# Search over thickness of a film with (10-10) faces for a chosen mean nearest-neighbour distance of ZnSe (wurtzite)

I search for the thickness of a film with (10-10) faces that gives ZnSe (wurtzite) a mean nearest-neighbour distance of 2.350 Å (tolerance 0.001 Å), calculating with LDA in CP2K. My calculations are restricted to 3.4, 6.9, 10.3 and 13.8 Å, so the answer has to come from those runs.

Run 1, at 13.8 Å, gives 2.384 Å. Result of the first run too high, and that run used the extreme setting at its end of the range. So I can only move one way. 6.9 Å gives 2.353 Å. Right direction, too small a step. Next run at 3.4 Å: 2.350 Å. That is within the tolerance, so I stop here after three runs.